# Matching a required substitution energy within iodine-doped crystals

The search covers 14 iodine-doped crystals and seeks a substitution energy of -0.23 eV, within 0.05 eV. The substitution energy of each candidate is calculated separately with SevenNet-0 in SevenNet. The following table reports the change in volume per atom of each candidate from earlier calculations.

| candidate | crystal structure | defect | change in volume (%) |
|---|---|---|---|
| MgZn5Te6 | Cm | I-doped, cell of 24 atoms | 0.555 |
| Mo3Te4 | R-3 | I-doped, cell of 28 atoms | 1.011 |
| NbPbS2 | P6_3/mmc | I-doped, cell of 32 atoms | 1.903 |
| Pb2SeS | R-3m | I-doped, cell of 28 atoms | 2.442 |
| AgBiTe2 | R-3m | I-doped, cell of 28 atoms | 0.898 |
| MgCdTe2 | P-4m2 | I-doped, cell of 32 atoms | 0.488 |
| CdS | P6_3mc | I-doped, cell of 48 atoms | 1.684 |
| Cd3TeSeS | P3m1 | I-doped, cell of 24 atoms | 0.468 |
| Zn5Se2S3 | R3m | I-doped, cell of 30 atoms | 3.218 |
| Se | P3_121 | I-doped, −1% biaxial strain in the (0001) plane, cell of 27 atoms | 3.490 |
| Li2Se | antifluorite | I-doped, cell of 48 atoms | 3.070 |
| ZnCdSe2 | P3m1 | I-doped, cell of 36 atoms | 1.438 |
| SnPb4Se5 | R-3m | I-doped, cell of 40 atoms | 1.622 |
| MgZn4Se4S | R3m | I-doped, cell of 30 atoms | 1.942 |

For iodine-doped crystals, earlier results indicate that the change in volume per atom and the substitution energy mostly rise together: a larger change in volume per atom tends to accompany a higher substitution energy. The choice of candidates follows this.

Starting with I-doped AgBiTe2, the substitution energy is found to be -0.29 eV.

Because the result is too low, I-doped ZnCdSe2 is calculated next. Its change in volume per atom of 1.438 % is larger, and it yields 0.25 eV.

A linear estimate from the last two results puts the target near a change in volume per atom of 0.958 %. The nearest remaining candidate is I-doped Mo3Te4 (1.011 %), which yields -0.23 eV.

With this result the search for a crystal matching -0.23 eV is complete.